Search among crystals of space group P4/mbm for a given density

Question: which of 11 crystals of space group P4/mbm has a density of 4.67 g/cm³, within 0.20 g/cm³? The density is calculated with PBE in VASP, one candidate at a time.

The mean atomic mass of each candidate is already known:

| candidate | mean atomic mass (u) |
|---|---|
| BBr3 | 62.6 |
| B3N2 | 12.1 |
| Nb2SiO2 | 49.2 |
| LiAlH3 | 7.4 |
| SiGe2N2 | 40.3 |
| Be2Br3 | 51.5 |
| Cd3O | 88.3 |
| P | 31.0 |
| Na3SF | 24.0 |
| KTaS3 | 63.2 |
| K3F2 | 31.1 |

Among crystals of space group P4/mbm, a higher mean atomic mass mostly goes with a higher density, according to earlier results. The choice of the next candidate follows this trend.

1. Starting with Nb2SiO2 gives 6.98 g/cm³.
2. Too high. Moving to a lower mean atomic mass, Na3SF (24.0 u) is calculated next and gives 2.22 g/cm³.
3. A straight line through the last two results puts the target at a mean atomic mass of about 37.0 u. Of the remaining candidates, SiGe2N2 comes nearest (40.3 u). It gives 4.63 g/cm³.

This meets the target within the tolerance, and the search among the crystals ends here.